### Tuning the lattice parameter a of AlTe (single layer) by share of Al replaced by Ga

We searched for the share of Al replaced by Ga that brought the lattice parameter a of AlTe (single layer) to 4.0609 Å, to within 0.0010 Å, using PET-OMat-S+D3(BJ) calculations in UPET. Only a fixed set of settings was available for the simulations: 0, 25, 50, 75 and 100 %.

A first calculation at 25 % yielded 4.0691 Å. That was too high, and a single run could not show which way to go, so a second run followed at 75 %. It gave 4.0797 Å. That step went the wrong way, so the next run was at 0 %, on the other side. It gave 4.0608 Å. This matched 4.0609 Å closely enough, and the search was complete. An interpolation between the runs put the exact value of 4.0609 Å at about 0.3 %.